### Crystals of three elements: identification of a crystal with a target mean nearest-neighbour distance

Among 12 crystals of three elements, one with a mean nearest-neighbour distance of 2.28 Å (tolerance 0.03 Å) is sought. Each candidate is calculated in turn at the PBEsol level in VASP 6.6.1.

The following table lists the candidates with their mean atomic masses, which are known beforehand.

```
candidate,mean atomic mass (u)
Cs2Pb2O3 (R-3m),104
Y3VO6 (P-62m),41
In2CoCu (P-6m2),88
FeCo2Si6 (P-3m1),38
TaW2B6 (P6/mmm),68
CuAg2Ru (P3m1),95
HfNi2Sb (P6_3/mmc),104
La4P3S (Pm-3m),85
InB2Sb3 (Imm2),84
Zn3TeC (P3m1),67
Ru4Si3Pb (R3),87
Nb5Se2S2 (C2/m),76
```

Earlier results show that mean nearest-neighbour distances of crystals of three elements mostly rise with their mean atomic masses. The choice of candidates follows this.

1. First run: HfNi2Sb, with a mean nearest-neighbour distance of 2.56 Å.
2. Since the value is above the target, InB2Sb3 is chosen next for its lower mean atomic mass of 84 u. It yields 2.37 Å.
3. The linear estimate is a mean atomic mass of about 75 u. Among the candidates not yet calculated, Nb5Se2S2 is closest with 76 u. It gives 2.53 Å.
4. With Nb5Se2S2 the deviation increased, against the expected trend. The mean atomic mass alone does not account for the result, so further runs follow. Since the value is above the target, Zn3TeC is chosen next for its lower mean atomic mass of 67 u. It yields 2.26 Å.

The result matches the target, which identifies this crystal as the one sought and ends the search.